This entry tracks the search for the pressure that brings the elastic constant C12 of AlAs (zinc blende) to 60.23 GPa, within 0.50 GPa, using PET-OMAD-S calculations in UPET. Keep in mind that results exist only at 0, 0.5, 1, 1.5 and 2 GPa.

A first calculation at 1 GPa comes out at 55.84 GPa. That is too low, and one run doesn't show which way to go, so a second run follows at 2 GPa. It gives 60.51 GPa. This lands within the tolerance around the target of 60.23 GPa, so no further runs are needed.